### Search for a target transverse speed of sound among crystals of space group Pmn2_1

Out of 10 crystals of space group Pmn2_1, I wanted one whose transverse speed of sound came to 2.5 km/s within 0.1 km/s. I ran r2SCAN calculations in the unnamed plane-wave code, one candidate after another. Values of volume per atom for all candidates were available from earlier calculations, as follows:

| candidate | volume per atom (Å³) |
|---|---|
| Ge7Sn | 24.324 |
| FeTeSe | 18.823 |
| HfTiNi2Sn2 | 17.956 |
| Ge7C | 19.861 |
| LiAgCl2 | 23.224 |
| RuTeSe | 20.768 |
| OsTeSe | 20.897 |
| SiGe7 | 22.407 |
| In2AsP | 27.072 |
| CsRbPb2Cl6 | 32.556 |

I relied on a trend seen in earlier results for crystals of space group Pmn2_1: a larger volume per atom mostly came with a lower transverse speed of sound.

I started with Ge7C, which gave 3.3 km/s. Too high, so I moved to a larger volume per atom and tried Ge7Sn, whose volume per atom is 24.324 Å³. The result was 2.9 km/s. Joining the last two results with a straight line gave about 28.787 Å³ for the volume per atom needed. I picked In2AsP (27.072 Å³), the nearest one left, and got 2.5 km/s. That was within the tolerance of the target, so this crystal was the one I was looking for.